A step-by-step search among crystals of space group P-3m1 that contain tin for a target maximum zone-centre phonon frequency without LO shift

In this example we search among 15 crystals of space group P-3m1 that contain tin. The goal is a maximum zone-centre phonon frequency without LO shift of 142.34 cm⁻¹, within 4.00 cm⁻¹. We run PET-OMat-S calculations in UPET, one candidate after another.

The next table shows one known value per candidate. It is the bulk modulus, taken from earlier calculations.

\begin{tabular}{lr}
\hline
candidate & bulk modulus (GPa) \\
\hline
BaSn2 & 28.6 \\
Au5Pd3Sn8 & 77.3 \\
Ni3CuAu2Sn6 & 92.1 \\
Co5AuSn6 & 98.5 \\
Cu2AuSn3 & 74.9 \\
AgPtSn2 & 67.3 \\
CuPtSn2 & 98.2 \\
In2CuAuSn4 & 31.9 \\
Cd2SnTe2Se & 46.2 \\
CoCuSn2 & 95.8 \\
ZnNiSn2 & 74.4 \\
CoAuSn2 & 94.2 \\
Fe3Co4Ni2Sn3 & 148.2 \\
Sn3TeSe2 & 44.2 \\
Zn2SnS3 & 68.4 \\
\hline
\end{tabular}

We can use earlier results for crystals of space group P-3m1 that contain tin. In these, a higher bulk modulus usually comes with a higher maximum zone-centre phonon frequency without LO shift. So the bulk modulus helps us choose.

First we calculate ZnNiSn2. The result is 222.24 cm⁻¹. The value lies above the target. The next candidate should have a lower bulk modulus. BaSn2 has 28.6 GPa, and it gives 140.48 cm⁻¹. BaSn2 meets the target. Its value is 140.48 cm⁻¹. The search took two runs.